At which thickness of a film with (0001) faces does the minimum direct gap of AlGaO3 (R-3) reach 3.552 eV, within 0.010 eV? Calculations with PBE in Quantum ESPRESSO answer this question. Only the following settings are available for the runs: 4.5, 8.9, 13.4 and 17.9 Å.

A first run at 17.9 Å results in 3.579 eV. Because the opening run already used the outermost setting and came out too high, the search could move in one direction only. The next run used 8.9 Å, with the result 3.504 eV.

With the target bracketed by 8.9 Å and 17.9 Å, the run at 13.4 Å follows, giving 3.550 eV. That is close enough to 3.552 eV, so the search stops after three runs.